## Locating a prescribed band gap within crystals that contain cadmium

Among 14 crystals that contain cadmium, one with a band gap of 3.22 eV, within 0.20 eV, is wanted. Calculations with GLLB-SC in GPAW treat one candidate at a time. The calculations start from structures relaxed with another method, PBE+D3(BJ). The following table gives the known mean atomic mass of each candidate.

| candidate | mean atomic mass (u) |
|---|---|
| CdHg3I8 (Pmm2) | 144 |
| CdHgCl4 (C2/m) | 76 |
| CaZn2CdBr8 (P-1) | 77 |
| MgCdCl4 (P2/c) | 46 |
| ZnCd2Cl6 (P-3m1) | 56 |
| ZnCdBr4 (C2/m) | 83 |
| CdHgBr4 (C2/m) | 105 |
| ZnCd2I6 (P-3m1) | 117 |
| Cd2BrCl3 (P3m1) | 69 |
| MgCdCl4 (C2/m) | 46 |
| ZnCd3Se4 (I-42m) | 90 |
| CdPb2I6 (P3m1) | 143 |
| CdHg3Br8 (Pmm2) | 113 |
| Zr2Cd2P3Cl3 (C2/m) | 61 |

Among crystals that contain cadmium, a higher mean atomic mass has in earlier results mostly gone together with a smaller band gap. The search draws on this tendency. Starting with MgCdCl4 (C2/m), we obtain 6.39 eV. The next candidate, CdHgBr4, has a higher mean atomic mass of 105 u, since the last result was too high. It gives 3.23 eV. This lies within the tolerance. This crystal is the one that was sought.